# Which biaxial strain in the (0001) plane gives AlInAs2 (R3m) the wanted density

I looked for the biaxial strain in the (0001) plane at which the density of AlInAs2 (R3m) comes to 4.72 g/cm³, within 0.02 g/cm³, using PBE in CP2K. Runs are possible only at -2.4, -1.2, 0, +1.2 and +2.4 %.

The first run, at 0 %, gives 4.56 g/cm³. The value so far is too low. Since stretching a crystal usually lowers its density, the next run was -1.2 %, which gave 4.64 g/cm³.

The last two runs give a linear estimate of about -2.4 %. The next run is at -2.4 %, the nearest setting, and gives 4.72 g/cm³. That is close enough to 4.72 g/cm³, so no further runs are needed.